Search over biaxial strain in the (010) plane for a chosen volume per atom in Al3GaCd2S8 (C2)

Question: at which biaxial strain in the (010) plane does the volume per atom of Al3GaCd2S8 (C2) reach 22.551 Å³, within 0.030 Å³? Answered by calculations with PBEsol in VASP. Available settings for the runs: 0, +1.5, +3 and +4.5 %. No other values can be run.

The first calculation, at 0 %, yields 22.090 Å³.

Value too low at this point. Because stretching a crystal usually gives it more volume, the correction points toward +1.5 %. Run at +1.5 %: 22.332 Å³.

Straight-line estimate: +2.9 %. Next run at the nearest available setting, +3 %. Result 22.533 Å³.

That meets the target 22.551 Å³ within tolerance. Search stopped after three runs.